For Zn2AsI (R3m), we look for the biaxial strain in the (0001) plane at which the mean nearest-neighbour distance comes to 2.4852 Å, allowing 0.0010 Å either way. We use WC in GPAW for each calculation. We can only run the calculations at the following settings: -1, 0, +1 and +2 %. Values in between are not available.

The first run, at 0 %, gives 2.4680 Å. So far the value is too low. Here some physics helps: stretching a crystal usually moves its atoms apart. Following that, we try +2 % and get 2.4857 Å. We have hit the target of 2.4852 Å closely enough, so no more runs are needed. In total the search took two runs.